Target: an electron affinity of 3.679 eV for As2SeS2 (single layer), tolerance 0.009 eV. Variable: biaxial strain in its plane. Calculations: PBE in GPAW 26.7.0. The set of permitted settings is -2, -1, 0, +1 and +2 %. Runs outside this set are not possible.

A first calculation at 0 % returns 3.727 eV.

Too high. To establish the direction, the next run is at +1 %, which gives 3.750 eV.

By a linear estimate, the target lies at about -2.1 %. Running at the nearest available setting, -2 %, gives 3.662 eV.

Drawing a straight line through the last two points puts the target near -1.4 %. The run at -1 %, the closest available setting, gives 3.708 eV.

The results for the adjacent settings -2 % and -1 % enclose 3.679 eV, yet each lies outside the tolerance. The closest result belongs to -2 % and amounts to 3.662 eV. Joining the two results by a straight line gives an estimate of about -1.6 % for the target.

The table below lists every run described above, in order of execution.

```
strain (%),electron affinity (eV)
0,3.727
1,3.750
-2,3.662
-1,3.708
```